In this part I wanted to find out which of 11 crystals that contain oxygen has a density of 11.84 g/cm³, within 0.20 g/cm³. I calculated the density for one candidate at a time with PBEsol in GPAW.

The candidates and their known mean atomic mass are given in the following table.

```
candidate         mean atomic mass (u)
NbAlSe2O2 (Cmmm)                  51.6
HfCdB2O6 (R-3)                    40.9
Fe2CoO4 (spinel)                  33.5
ZrTiO4 (F-43m)                    33.8
Y2InCu3O6 (C2/m)                  48.3
Ti2SnPb3O9 (Pm)                   65.3
KScZr2O6 (Amm2)                   36.2
Si3SnO8 (R3m)                     27.6
PtIrO4 (Cmmm)                     75.2
K2MgC2O6 (R-3m)                   20.2
GeSnO2 (R-3m)                     55.8
```

I chose the next candidate based on earlier results for crystals that contain oxygen, where a higher mean atomic mass usually comes with a higher density.

I started with Ti2SnPb3O9, which gave 8.42 g/cm³.

Because the result was too low, I looked for a higher mean atomic mass and chose PtIrO4 at 75.2 u. I got 11.71 g/cm³.

This crystal is the one I was looking for, so the search ended there.